Target: a volume per atom of 14.174 Å³ ± 0.020 Å³ for Nb2PbO6 (R3), by adjusting the biaxial strain in the (0001) plane. Calculations: r2SCAN, VASP. Runs are only possible at the settings -0.5, 0, +0.5 and +1 %.

Starting at 0 %, the result is 13.906 Å³.

So far the result is too low. It is known that stretching a crystal usually gives it more volume, so +1 % is the next setting to try. It gives 14.170 Å³. The result lies within the tolerance, and the search ends after two runs.